Task: find the share of In replaced by Al that gave GaInN2 (R-3m) a lattice parameter b of 3.009 Å, to within 0.010 Å. The calculations were done with r2SCAN+D3(BJ) in the unnamed code. Calculations were limited to the settings 0, 33.3, 66.7 and 100 %.

The search started with a run at 33.3 %, which gave 3.081 Å. The value was too high. Since one run could not tell us the direction, we tried 100 % next and obtained 2.910 Å. The linear estimate from the last two runs was about 61 %. The closest setting available was 66.7 %, and it gave 3.006 Å. This was within the tolerance of the target, and the search ended after three runs.

Each of the runs above appears in the table below, listed in the order of calculation.

| share replaced (%) | b (Å) |
|---|---|
| 33.3 | 3.081 |
| 100 | 2.910 |
| 66.7 | 3.006 |